Matching a required maximum atomic orbital moment within a set of point defects in crystals that contain oxygen

The task is to pick out, from 13 point defects in crystals that contain oxygen, a crystal whose maximum atomic orbital moment is 0.009 μB within 0.002 μB. Candidates are run one after another with PBEsol+SOC in VASP. Structures were relaxed beforehand with r2SCAN.

From previous calculations, the maximum atomic spin moment of each candidate is as follows.

```
candidate,crystal structure,defect,max. spin moment of an atom (μB)
BaFeO3,P6_3/mmc,"Co-doped, cell of 30 atoms",3.569
Mg2VO4,spinel,12.5% Cl,1.601
Al2NiO4,spinel,"Sn-doped, cell of 56 atoms",1.525
BaZrO3,cubic perovskite,"As-doped, cell of 40 atoms",0.309
Ta2O5,Cmmm,"Cr-doped, cell of 28 atoms",1.017
La2O3,P-3m1,11.1% Si,0.445
In2O3,R-3c,25% Li,0.328
Si2N2O,Cmc2_1,"V-doped, cell of 40 atoms",0.922
Cd2SnO4,Pbam,"Sn vacancy, cell of 27 atoms",0.575
SrRu2O6,P-31m,"Cl-doped, cell of 27 atoms",0.571
LiLa2FeO6,R-3,"Hf-doped, cell of 40 atoms",2.186
GeO2,P4_12_12,"Ge vacancy, cell of 23 atoms",0.813
MgO2,Pa-3,"Br-doped, cell of 48 atoms",0.471
```

Earlier results for point defects in crystals that contain oxygen show that those with a larger maximum atomic spin moment mostly have a larger maximum atomic orbital moment. Used this to choose the next candidate.

Began with In2O3 with 25% Li and got 0.003 μB. Too low, so next a crystal with a larger maximum atomic spin moment: La2O3 with 11.1% Si (maximum atomic spin moment 0.445 μB), which gives 0.010 μB. This is the crystal sought (target 0.009 μB). Search stopped after two runs.